### Minimum direct gap of ZrSi2SnO8 (Immm) as a function of biaxial strain in the (001) plane

For ZrSi2SnO8 (Immm), which biaxial strain in the (001) plane gives a minimum direct gap of 2.1 eV? Within 0.1 eV is close enough. Calculations with PBEsol in SIESTA will tell. Bear in mind that the runs are limited to -4.5, -3, -1.5 and 0 %.

We start at -4.5 %. The result is 3.0 eV. Starting at an extreme setting gave a value that was too high. Only one direction is now open. The next run uses -3 % and returns 2.7 eV. On a straight line through the last two results, the target lies at about 0.0 %. At 0 %, the nearest available setting, we get 2.1 eV. This meets the target of 2.1 eV. We stop here.